### Picking out one of the crystals of space group P4mm by its minimum direct gap

Among 9 crystals of space group P4mm, we look for one with a minimum direct gap of 1.284 eV, within 0.080 eV. We calculate candidates one by one with r2SCAN+D3(BJ) in GPAW 26.7.0. From earlier calculations, each candidate has the following mean nearest-neighbour distance:

| candidate | mean nearest-neighbour distance (Å) |
|---|---|
| Na2Ag2TeSe | 2.8872 |
| CdSnO2 | 2.1749 |
| ZnSnO2 | 2.0433 |
| MgTiS3 | 2.3181 |
| MgGeO3 | 1.8550 |
| MgSnO2 | 2.0367 |
| MgHfO3 | 2.0140 |
| MgTiSe3 | 2.4402 |
| K2Ag2TeSe | 3.0104 |

For crystals of space group P4mm, earlier results link a larger mean nearest-neighbour distance to a smaller minimum direct gap in most cases. We let this steer the search. We begin the search with K2Ag2TeSe and obtain 1.107 eV. We need a higher value, so we choose Na2Ag2TeSe, with a smaller mean nearest-neighbour distance of 2.8872 Å. Its result is 0.657 eV. Contrary to the rule of thumb, Na2Ag2TeSe takes us further from the target. Clearly, the mean nearest-neighbour distance is not all that counts. Since the value lies below the target, we move to a smaller mean nearest-neighbour distance and take MgTiSe3, at 2.4402 Å. It yields 1.294 eV. This crystal meets the requirement, and we end the search.